**Strain along [110] under uniaxial stress required for a target transverse strain in NaF (rock salt)**

The aim is to find the strain along [110] under uniaxial stress at which the transverse strain of NaF (rock salt) reaches 0.3 %, within 0.1 %. This is determined from vdW-DF-cx calculations in SIESTA. No runs can be made at settings other than -2, -1, +1 and +2 %.

The search begins at −2 %, which gives 0.5 %. The last result is too high. Given that a crystal that is stretched in one direction usually shrinks across it, the search moves to +1 %. This setting yields −0.2 %. The linear estimate from the last two runs is about −1.1 %. The closest setting that can be run is −1 %, and it gives 0.2 %. This meets the target within the tolerance. The search ends after three runs.